Which of 15 crystals that contain boron has a minimum optical phonon frequency of 61.1 cm⁻¹, within 5.0 cm⁻¹? The minimum optical phonon frequency is calculated for one candidate at a time, with PET-OMat-S in UPET.

Values of the bulk modulus from earlier calculations are available for all candidates and are listed below.

<table>
<tr><th>candidate</th><th>bulk modulus (GPa)</th></tr>
<tr><td>GaInBAs3 (Imm2)</td><td>70.10</td></tr>
<tr><td>FeWB8 (C2/m)</td><td>264.20</td></tr>
<tr><td>Cu2B2SeS3 (C2)</td><td>106.55</td></tr>
<tr><td>FePt3B4 (Pm)</td><td>241.72</td></tr>
<tr><td>ReBC (P6_3mc)</td><td>364.52</td></tr>
<tr><td>B6PN5 (R3)</td><td>300.70</td></tr>
<tr><td>ZrWB4 (P-6m2)</td><td>253.02</td></tr>
<tr><td>InB4P5 (Cm)</td><td>123.41</td></tr>
<tr><td>AlInB2N4 (P3m1)</td><td>207.46</td></tr>
<tr><td>FePdB2 (I-4m2)</td><td>217.60</td></tr>
<tr><td>InBSbN (R3m)</td><td>82.94</td></tr>
<tr><td>BaPt2B2 (I4/mmm)</td><td>101.38</td></tr>
<tr><td>ScFe3B2 (P6/mmm)</td><td>203.21</td></tr>
<tr><td>In5BN6 (P31m)</td><td>138.30</td></tr>
<tr><td>Al3GaB2Sb6 (P31m)</td><td>56.04</td></tr>
</table>

In earlier results for crystals that contain boron, the bulk modulus and the minimum optical phonon frequency mostly rise together: a higher bulk modulus goes with a higher minimum optical phonon frequency. This is used to select the next candidate.

We begin with InBSbN, which gives 80.2 cm⁻¹. The result exceeds the target. The next candidate therefore has a lower bulk modulus: Al3GaB2Sb6 (56.04 GPa), which gives 51.6 cm⁻¹. A linear estimate from the last two results suggests a bulk modulus of about 64.98 GPa. The closest remaining candidate is GaInBAs3, at 70.10 GPa, which yields 57.9 cm⁻¹. This crystal is therefore the one that was sought, and the search ends here.